The question here is which of 12 crystals of space group P4/mmm has an elastic constant C33 of 612.17 GPa, within 20.00 GPa. We calculate the elastic constant C33 for one candidate at a time, using PET-OMat-S in UPET 0.3.1. We start from results that are already available. Earlier calculations give the following values of volume per atom for the candidates.

| candidate | volume per atom (Å³) |
|---|---|
| Al5FeCu4 | 12.9 |
| HfNbC2 | 11.9 |
| TiTa2Ru3 | 15.5 |
| Ta2Nb2CN3 | 11.0 |
| In2CuSn | 22.7 |
| HgPt | 18.2 |
| TiCu2Au | 14.6 |
| Ti2NiMo | 14.7 |
| LaZn2Re | 19.1 |
| TaCo2Ag | 13.7 |
| Hg4Te2SeS | 26.4 |
| MnFeCoNi5 | 11.1 |

In crystals of space group P4/mmm, as earlier results show, the elastic constant C33 mostly decreases as the volume per atom becomes larger. This served as our guide in the search.

The search begins with LaZn2Re. Its elastic constant C33 is 144.32 GPa.

The result is below the target. We therefore pick Ta2Nb2CN3, whose volume per atom is smaller at 11.0 Å³, and obtain 602.59 GPa.

This is within the tolerance of the target value, so this crystal is the one we wanted and no further candidates need to be checked.